Dependence of the minimum direct gap of Ba2HfS4 (I4/mmm) on biaxial strain in the (100) plane

This section determines the biaxial strain in the (100) plane at which the minimum direct gap of Ba2HfS4 (I4/mmm) reaches 1.01 eV, within 0.01 eV, using PBE calculations in VASP. Runs can be carried out at -1.5, -0.75, 0, +0.75 and +1.5 %, and at no other setting.

Starting at +0.75 %, the calculation returns 1.06 eV. This value is too high, and a single run does not show which direction to take, so a second run is made at 0 %. It gives 1.04 eV. The last step moved in the right direction but not far enough, so the next run is made at −0.75 %. It gives 1.01 eV. This satisfies the tolerance, which concludes the search.